Screening films with (0001) faces for a target value of surface energy

The question here is which of 15 films with (0001) faces has a surface energy of 0.92 J/m², within 0.10 J/m². The surface energy is calculated with PET-MAD-S 1.6 in UPET, for one candidate at a time. For each of the candidates, the mean nearest-neighbour distance has been determined in previous calculations. The values are as follows.

```
candidate     crystal structure    film  mean nearest-neighbour distance (Å)
Fe(0001)                    hcp   7.7 Å                               2.3074
Ag3Sn(0001)            P6_3/mmc   4.7 Å                               2.9249
Co3Si(0001)            P6_3/mmc   5.9 Å                               2.3837
YAl3(0001)             P6_3/mmc   4.6 Å                               2.7945
Ti(0001)                 P6/mmm   9.3 Å                               2.6713
TaSiGe(0001)             P3_212   8.9 Å                               2.5941
TiW2(0001)            CdI2 type  16.5 Å                               2.6555
Ni3S2(0001)                 R32   9.3 Å                               2.2032
VSi2(0001)               P6_222  10.5 Å                               2.4585
Ag(0001)                    hcp   7.1 Å                               2.8996
SiO2(0001)               P3_221  14.7 Å                               1.5949
Pb(0001)                    hcp   8.8 Å                               3.4290
TaGe2(0001)              P6_222   4.5 Å                               2.6406
Ga3Pt2(0001)              P-3m1  10.4 Å                               2.5619
Ti3Sn(0001)            P6_3/mmc   7.0 Å                               2.8616
```

Earlier results for films with (0001) faces show that those with a larger mean nearest-neighbour distance mostly have a lower surface energy. This guides the choice among the candidates.

The first candidate is Ni3S2(0001), whose surface energy comes out as 1.34 J/m². Since the result exceeds the target, we turn to a larger mean nearest-neighbour distance and take Co3Si(0001), with 2.3837 Å, which gives 2.41 J/m². The result for Co3Si(0001) departs from the target, against the rule of thumb, which makes clear that the mean nearest-neighbour distance is not all that counts. The search proceeds nonetheless. As the last result is too high, we move to Ag3Sn(0001), whose mean nearest-neighbour distance is larger at 2.9249 Å, and obtain 0.68 J/m². Joining the last two results by a straight line suggests a mean nearest-neighbour distance of about 2.8498 Å for the target. Among the crystals not yet calculated, Ti3Sn(0001), with 2.8616 Å, lies nearest, and its result is 1.74 J/m². This is too high, so a crystal with a larger mean nearest-neighbour distance comes next: Ag(0001), whose mean nearest-neighbour distance is 2.8996 Å. It gives 0.91 J/m². This is the crystal that was sought, and the search ends here.